Screening crystals of space group Cmc2_1 that contain phosphorus for a target effective hole mass

Target: an effective hole mass of 0.091 mₑ, within 0.008 mₑ, among 9 crystals of space group Cmc2_1 that contain phosphorus. Each candidate is calculated in turn with r2SCAN in VASP 6.6.1.

The band gap of each candidate is known from earlier calculations:

| candidate | band gap (eV) |
|---|---|
| B3P2N | 0.9 |
| Mg2PN3 | 4.4 |
| In3As2P | 0.5 |
| BaSrZnP2 | 0.9 |
| Ga3As2P | 1.3 |
| Al3As2P | 2.2 |
| B3AsP2 | 1.3 |
| BaSrCdP2 | 1.3 |
| BaSrHgP2 | 0.7 |

Among crystals of space group Cmc2_1 that contain phosphorus, a larger band gap has mostly gone with a larger effective hole mass in earlier results. The search uses this as a guide. The search begins with Al3As2P, at 0.375 mₑ. To lower the result, B3P2N is chosen for its smaller band gap of 0.9 eV. It gives 0.344 mₑ. The result is too high. Next is In3As2P, whose band gap is smaller (0.5 eV), giving 0.095 mₑ. This lies within tolerance, so this crystal is the one sought.